# CaF2 (fluorite): minimum direct gap against biaxial strain in the (001) plane

At which biaxial strain in the (001) plane does the minimum direct gap of CaF2 (fluorite) reach 7.101 eV, within 0.020 eV? Calculations with rev-vdW-DF2 in CP2K 2026.2 answer this. The settings available for runs are -2.4, -1.2, 0, +1.2 and +2.4 %, and no others.

The search begins with a run at 0 %, which gives 7.292 eV. Too high so far. To find the direction, we try -2.4 %. The result is 7.382 eV. The last step went the wrong way. The next run is at +1.2 %, on the other side. It gives 7.097 eV. This falls within the tolerance of the target value, 7.101 eV. The search ends after three runs.